To find which of 14 crystals of space group P3m1 reached a mean nearest-neighbour distance of 2.57 Å, within 0.03 Å, candidates were calculated singly with SevenNet-l3i5+D3(BJ) in SevenNet 0.13.0.

The table gives the mean atomic mass of each candidate, known in advance.

```
candidate,mean atomic mass (u)
Al4Te2SeS,59.3
LaAgTeO,97.6
Ga4Te2SeS,80.6
MgCd2Te2Se,97.2
Cd3HgTe2Se2,118.9
In4Te2SeS,103.2
WMoTeSe3,107.4
Sn2SeS3,68.8
LuAlO3,50.0
GaIn3Te2Se2,103.4
Ba3Sr2Ta2Nb2O15,57.3
Sn4SeS7,64.9
GaAlAs2,61.6
GaInN2,53.1
```

For crystals of space group P3m1, earlier results suggested that a higher mean atomic mass usually meant a larger mean nearest-neighbour distance, so the search followed that lead.

The search began with Al4Te2SeS, which gave 2.52 Å. Too low, and the search moved to a higher mean atomic mass, choosing GaAlAs2 (61.6 u), which gave 2.45 Å. Contrary to the rule of thumb, GaAlAs2 took the value further from the target. The mean atomic mass alone did not decide the outcome, and the search continued. Since the value was below the target, Sn2SeS3 was tried next, with a higher mean atomic mass of 68.8 u. The result was 2.61 Å. A linear estimate from the last two results pointed to a mean atomic mass of roughly 67.0 u. The closest candidate left was Sn4SeS7 (64.9 u), which gave 2.59 Å. The calculation for Sn4SeS7 gave 2.59 Å, within the tolerance, so the search ended there after four runs.